# The biaxial strain in the (010) plane at which GaIn5As6 (Pm) reaches a chosen strain normal to the plane

The task is to find the biaxial strain in the (010) plane at which the strain normal to the plane of GaIn5As6 (Pm) reaches -0.48 %, within 0.10 %. We answer it with PBE calculations in GPAW. Calculations are available only at -1.5, -0.75, +0.75 and +1.5 %, so the answer has to be chosen from among these settings.

At +1.5 %, the first run gives a value of -0.96 %. We know that a crystal that is stretched in a plane usually gets thinner across it. With the value so far too low, this tells us to continue with -0.75 %, and that run yields 0.64 %. A straight line through the last two runs reaches the target at about +0.83 %. The nearest available setting is +0.75 %, which gives -0.52 %. That is close enough to the target, and the search is complete after three runs.